Matching the bulk modulus to a target across crystals that contain copper

Among 17 crystals that contain copper, which reaches a bulk modulus of 184.7 GPa to within 5.0 GPa? Unnamed-code calculations with HSE06, one candidate at a time, will tell. Table: volume per atom of each candidate, from earlier calculations.

```
candidate              volume per atom (Å³)
AlCu5Hg2 (I4/mmm)                     14.50
Sr2NiCuP2 (P-6m2)                     20.33
AlNiCuIr (Pmmm)                       12.36
MgCu2SiSe2S2 (Fmm2)                   20.49
SrCuAuGe2 (I-4m2)                     20.13
InCu2Au (P4/mmm)                      15.67
Al5Cu (Pmmm)                          15.53
Ni6Cu2C (Fm-3m)                       10.32
Cu4PdSn (C2)                          14.06
Zr3Al3NiCu2 (P-62m)                   16.32
Al4Co2CuRu (I4/mmm)                   12.12
NiCu4Sn (C2)                          13.22
InCuSn (half-Heusler)                 21.77
CuPd (CsCl type)                      13.53
Zr3Al3Cu2Rh (P-62m)                   16.84
Al3CuP2Te2 (P-4m2)                    23.80
GaCu7 (Fm-3m)                         12.29
```

The volume per atom serves as a guide here, since earlier results for crystals that contain copper show that a larger volume per atom mostly comes with a lower bulk modulus.

1. First run: Ni6Cu2C, giving 196.4 GPa.
2. Too high, so next comes a crystal with a larger volume per atom: Al4Co2CuRu, at 12.12 Å³. It gives 186.8 GPa.

This crystal is the one sought, and the search ends here.